The pressure needed for a set density of TiNb3N4 (R-3m)

Runs with AM05 in SIESTA 5.4.2 are to find the pressure at which the density of TiNb3N4 (R-3m) is 7.821 g/cm³, within 0.007 g/cm³. Runs are possible only at 0, 1.5, 3 and 6 GPa.

The first setting, 0 GPa, gives 7.750 g/cm³. Value too low. Because pressure raises the density, the search moves to 1.5 GPa. Result: 7.785 g/cm³. A straight line through the last two runs reaches the target near 3.0 GPa. The nearest available setting is 3 GPa, which gives 7.818 g/cm³. The target of 7.821 g/cm³ is met within tolerance, so the search stops here.